Among 9 sheets that contain tellurium, we look for one with an energy above the bulk of 0.91 J/m² ± 0.01 J/m². Candidates are calculated one by one with PBEsol+D3(BJ) in SIESTA. The table lists the layer spacing of each candidate, taken from earlier calculations.

```
candidate	form	layer spacing (Å)
BiSbTe2Se	3 layers	9.6331
HgPbTeSe	2 layers	8.1350
InTe	2 layers	8.5153
Bi3SbTe6	2 layers	9.9591
Bi2Te3	2 layers	9.9762
BiSbTe3	3 layers	9.9005
In4TeSe2S	2 layers	8.2948
Sb2As2Te5Se	2 layers	9.5674
Ga2In2TeSe3	2 layers	8.1459
```

Among sheets that contain tellurium, a larger layer spacing has mostly gone with a higher energy above the bulk in earlier results, and the search uses this.

1. HgPbTeSe is calculated first and gives 0.60 J/m².
2. Since the value falls short of the target, we pick BiSbTe2Se, with a larger layer spacing of 9.6331 Å. Its result is 0.91 J/m².

This is the crystal the search was looking for. It took two runs.